We ask at which share of Fe replaced by Co the maximum atomic spin moment of MnFe3 (P4/mmm) reaches 2.86 μB, within 0.01 μB. We answer this with PBEsol calculations in VASP 6.6.1. Calculations are available only at 0, 33.3, 66.7, 83.3 and 100 %.

We start at 100 %. This gives 2.90 μB.

The first run used a setting at one end of the range and gave a value that is too high. Only settings on one side remain. The next run therefore uses 66.7 %, which gives 2.86 μB.

The search is complete after two runs, as this result lies within the tolerance.